Finding the wanted elastic constant C13 among crystals of space group P4/mmm

This exercise looks for an elastic constant C13 of 96.89 GPa, within 6.00 GPa, among 11 crystals of space group P4/mmm. Candidates are run one after the other with PBEsol in VASP. Earlier calculations give the volume per atom for every candidate. These values are collected in the following table.

| candidate | volume per atom (Å³) |
|---|---|
| NaSn | 25.25 |
| WMoSi2Ge2 | 14.10 |
| Sr2ZrSnO6 | 13.76 |
| TiAlCo2 | 11.97 |
| NbMoN2 | 10.19 |
| Ba2NbVO6 | 12.96 |
| NiAgIr2 | 13.80 |
| AlCo2Ir | 11.81 |
| FeSi2 | 12.22 |
| InHgO | 18.89 |
| NiMo | 12.74 |

Earlier results for crystals of space group P4/mmm suggest a rule. Those with a larger volume per atom mostly show a lower elastic constant C13, and this steers the choice.

1. Starting with NaSn, we get 15.94 GPa.
2. The result falls short of the target. We pick a crystal with a smaller volume per atom, InHgO at 18.89 Å³, and obtain 65.13 GPa.
3. A straight line through the last two results puts the target at a volume per atom of about 14.78 Å³. Of those left, WMoSi2Ge2 comes nearest (14.10 Å³), and it gives 95.82 GPa.

This crystal meets the target of 96.89 GPa, and the search stops here.